For Zn3Sn2PbP6 (P-4m2), the biaxial strain in the (100) plane is varied until the mean nearest-neighbour distance comes within 0.0020 Å of 2.4380 Å, with each setting calculated in SevenNet at the SevenNet-l3i5 level. Only the settings -3.6, -2.4, -1.2 and 0 % are available for runs.

A first calculation at 0 % yields 2.4506 Å. The value obtained so far is too high. Since stretching a crystal usually moves its atoms apart, the next run is made with -2.4 %, which gives 2.4224 Å. A linear estimate places the target at about -1.1 %. Since -1.2 % is the nearest setting available, the next run is made there, with a result of 2.4368 Å. This result is accepted as within the tolerance, and the search is concluded.